At which biaxial strain in the (001) plane does the minimum direct gap of ZnTe (zinc blende) come to 1.10 eV, within 0.01 eV? This is answered by LDA calculations carried out in Elk. Structures relaxed beforehand with PBEsol were used. Results can be obtained at -1.5, 0, +1.5 and +3 % and at no intermediate or additional settings.

The calculation at +3 % yields 0.83 eV. The opening run at the outermost setting gave too low a value. The search was accordingly continued on the only side left, with 0 %, for which 1.10 eV was obtained. This result lies within the tolerance of the target value, so no further runs were made.